### Searching crystals of space group R-3c for a target density of states near the Fermi level

This search goes through 11 crystals of space group R-3c one at a time, calculating the density of states near the Fermi level with r2SCAN in the unnamed code, until one reaches 0.16 states/eV per atom within 0.04 states/eV per atom.

Previous calculations provide the volume per atom for every candidate, listed below.

| candidate | volume per atom (Å³) |
|---|---|
| Zr3O | 17.987 |
| TeS3 | 21.643 |
| Ag2Cl3 | 22.873 |
| Ag2F3 | 15.194 |
| Zr3C | 19.068 |
| Na2Br3 | 28.903 |
| Mo2O3 | 10.461 |
| LiOsO3 | 9.771 |
| Zr3O2 | 14.376 |
| Ag2Br3 | 26.445 |
| Zr3N | 18.248 |

The choice is guided by earlier results for crystals of space group R-3c: in these, a larger volume per atom usually comes with a higher density of states near the Fermi level.

The search starts with TeS3, giving 0.57 states/eV per atom. Too high. A smaller volume per atom should help, so Zr3O2 (14.376 Å³) comes next, giving 0.19 states/eV per atom. That identifies the crystal sought, and no further candidates are needed.